Using PBEsol in VASP, I calculate the density of 11 crystals of two elements one by one until one comes to 3.0 g/cm³, within 0.2 g/cm³. The mean atomic mass is known for all candidates. The table below shows it.

| candidate | structure | mean atomic mass (u) |
|---|---|---|
| ZnSe | P6_3mc | 72 |
| ZnP4 | P4_12_12 | 38 |
| ZrS2 | I-42d | 52 |
| TiFe2 | C2/m | 53 |
| CuBr | Pa-3 | 72 |
| SnF2 | P2_12_12_1 | 52 |
| LuH2 | fluorite | 59 |
| YNb | WC type | 91 |
| ZrCd3 | Cu3Au type | 107 |
| TaSi | Pnma | 105 |
| Nb3Zn | Pmm2 | 86 |

For crystals of two elements, a higher mean atomic mass has mostly gone with a higher density in earlier results, and this guides my choice.

The first candidate is YNb, and its density comes out as 6.7 g/cm³. Since the value is too high, I move to TiFe2, whose mean atomic mass is lower at 53 u. The result is 7.4 g/cm³. The rule of thumb fails for TiFe2, whose result moved away from the target. Clearly mean atomic mass does not decide everything. I continue. Since the value is too high, I move to ZrS2, whose mean atomic mass is lower at 52 u. The result is 3.0 g/cm³. That fits 3.0 g/cm³ within the tolerance, and the search ends after three runs.